# Picking one of the crystals that contain nickel by its volume per atom

Which of 11 crystals that contain nickel has a volume per atom of 19.70 Å³, within 0.50 Å³? The volume per atom is computed one candidate at a time with rVV10 in the unnamed plane-wave code. For all candidates the mean atomic mass is known already:

```
candidate           mean atomic mass (u)
Al2Ni (CdI2 type)                  37.55
Ni3Ge (Cu3Au type)                 62.18
NiO2 (P6_3mc)                      30.23
NiPt2Se6 (R-3)                    102.52
NiSe2 (P6_3mc)                     72.21
TaNiTe2Se2 (P-6m2)                108.80
NiSbS3 (C2/m)                      55.33
AlNiCu2 (F-43m)                    53.19
MnNiBr2Cl2 (C2/m)                  57.39
NiO (rock salt)                    37.35
NiS2 (P6_3mc)                      40.94
```

For crystals that contain nickel, previous calculations show mean atomic mass and volume per atom mostly rising together: a higher mean atomic mass, a larger volume per atom. The choice follows from that.

The first candidate is Ni3Ge, with a volume per atom of 11.66 Å³.

As the value fell short of the target, TaNiTe2Se2, whose mean atomic mass is higher at 108.80 u, was calculated next and gave 23.48 Å³.

By a linear estimate the target needs a mean atomic mass of about 93.89 u. I ran NiPt2Se6 (102.52 u), the nearest remaining, and got 20.84 Å³.

Since the value is too high, the next candidate is NiSe2, whose mean atomic mass is lower (72.21 u). Result: 19.53 Å³.

NiSe2 meets the target with 19.53 Å³, against 19.70 Å³, after four runs.